Our question concerns Co3Pd2Si3Ge2 (Cmmm): which pressure yields a lattice parameter c of 2.6725 Å within 0.0200 Å? We proceed by running PBEsol calculations in the unnamed code. Calculations are available only at 0, 2, 4 and 8 GPa, so the answer has to be one of these settings.

The search opens with a run at 0 GPa, which gives 2.6241 Å.

Starting from the end of the range gave a value that was too low. That leaves settings on one side only. With 4 GPa the result is 2.6281 Å.

The last step went the right way but not far enough, so we move on to 8 GPa. It gives 2.7061 Å.

The results for the adjacent settings 4 GPa and 8 GPa straddle 2.6725 Å, and neither is close enough. Of the two, 8 GPa is nearer, giving 2.7061 Å. Drawing a straight line between the two results, one would expect to reach the target at about 6.3 GPa.